# Adjustment of pressure to set the density of Rh3Mo2 (P-3m1)

The density of Rh3Mo2 (P-3m1) was to be brought to 12.19 g/cm³, within 0.04 g/cm³, by choice of the pressure. The runs used PBEsol in VASP. No runs were possible between or beyond the listed settings, which were 0, 5, 10, 15 and 20 GPa.

The first run, at 0 GPa, gave 11.59 g/cm³.

The value so far was too low. Since pressure raises the density, the next run used 10 GPa, which gave 11.99 g/cm³.

A straight line through the last two runs reached the target at about 15.0 GPa. The nearest setting available, 15 GPa, gave 12.17 g/cm³.

With this the target was reached within the tolerance. The search took three runs in total.